The aim of this search is to find the volume per atom at which the pressure of VH2 (fluorite) reaches 13.3 GPa, within 1.0 GPa. The question is answered with PBEsol calculations in the unnamed plane-wave code. Runs can be carried out only at 5.656, 5.837, 5.916, 6.017, 6.032, 6.378, 6.492 and 6.619 Å³, so the answer has to be found among these settings.

The first calculation, at 6.619 Å³, gives -15.0 GPa. So far the value is too low. Since a smaller volume means a higher pressure, the next setting should lie on the side that corrects this, and 6.032 Å³ was chosen. It gave -0.3 GPa.

The last two runs define a straight line that crosses the target at about 5.489 Å³. Of the available settings, 5.656 Å³ is closest, and it yields 13.3 GPa. This result lies close enough to the target, so no further runs are needed.